## Choosing the strain along a shortest lattice vector under uniaxial stress that gives Bi2Te3 (single layer) a target film height

The film height of Bi2Te3 (single layer) is to be brought to 7.477 Å, within 0.005 Å, by choosing the strain along a shortest lattice vector under uniaxial stress. Calculations use PET-OMat-S+D3(BJ) in UPET 0.3.1. Only the settings 0, +1, +2 and +3 % are available for calculation.

A first calculation at 0 % gives 7.543 Å. At the starting setting, which lies at one end of the range, the value came out too high. All remaining candidates lie on one side of this setting. Of these, +1 % was run next. Its result is 7.508 Å. A linear estimate gives about +1.9 %. The nearest setting that can be used is +2 %. It gives 7.479 Å. The target is met within the tolerance. The search ends with this run.